## Picking a crystal by its minimum direct gap from crystals that contain aluminium

I look among 11 crystals that contain aluminium for one with a minimum direct gap of 3.7 eV, within 0.1 eV. Each candidate is calculated separately with PW91 in FLEUR MaX-R8.1. The crystal structures come from an earlier relaxation with PBE. I list the known mean atomic mass for each candidate here.

| candidate | mean atomic mass (u) |
|---|---|
| AlGa3In2N6 (Cm) | 46 |
| Sr2AlSbO6 (Fm-3m) | 42 |
| LuSc2AlO6 (R3) | 39 |
| Sc2AlN3 (P-3m1) | 26 |
| LiAlSi2N4 (I-4) | 18 |
| LaAlO3 (cubic perovskite) | 43 |
| AlSb (wurtzite) | 74 |
| AlGa3As2P2 (Amm2) | 56 |
| AlAgSi2N4 (I-4) | 31 |
| Al2SbP (P-4m2) | 52 |
| Al3InSb4 (Pmm2) | 85 |

Earlier results for crystals that contain aluminium show that those with a higher mean atomic mass mostly have a smaller minimum direct gap. I use this to choose the next candidate. For AlAgSi2N4, the first candidate, I get a minimum direct gap of 2.6 eV. Since the value is too low, I move to LiAlSi2N4, whose mean atomic mass is lower at 18 u. The result is 3.7 eV. So this crystal is the one I wanted, and I stop here.